A screen of crystals of two elements by elastic constant C11

We looked among 8 crystals of two elements for one whose elastic constant C11 came to 97 GPa, within 20 GPa, calculating one candidate after another with MACE-MPA-0 in MACE.

For each candidate, the volume per atom was known from previous calculations. These values are collected in the following table.

\begin{tabular}{lr}
\hline
candidate & volume per atom (Å³) \\
\hline
CuAu (P4/mmm) & 15.1 \\
NiRu5 (P-6m2) & 13.5 \\
GeTe (R3m) & 28.6 \\
Li3Zn (Fm-3m) & 16.7 \\
SiSn (P-6m2) & 27.6 \\
LaNd (R-3m) & 36.2 \\
WC (WC type) & 10.2 \\
IrSi (P2\_13) & 13.2 \\
\hline
\end{tabular}

Earlier results for crystals of two elements showed that those with a larger volume per atom mostly had a lower elastic constant C11, and this guided the choice.

IrSi was calculated first. Its elastic constant C11 came to 429 GPa. Too high, and the search moved to a larger volume per atom, choosing GeTe (28.6 Å³), which gave 73 GPa. A straight line through the last two results put the target at a volume per atom of about 27.6 Å³. Of the remaining candidates, SiSn came nearest, with 27.6 Å³, and it gave 85 GPa. That was close enough to 97 GPa, so this crystal was the one the search had been looking for. It took three runs.